Which pressure gives Ni3PdGe4 (Pm) a lattice parameter a of 5.518 Å within 0.003 Å? Calculations with PBE in SIESTA answer this. Runs are restricted to 0, 1.5, 3, 4.5 and 6 GPa, with no intermediate settings possible.

A first calculation at 3 GPa returns 5.497 Å.

The search moves to 1.5 GPa, because the value is too low and pressure usually shortens the lattice parameters. The result there is 5.517 Å.

This is within the tolerance, so the search ends after two runs.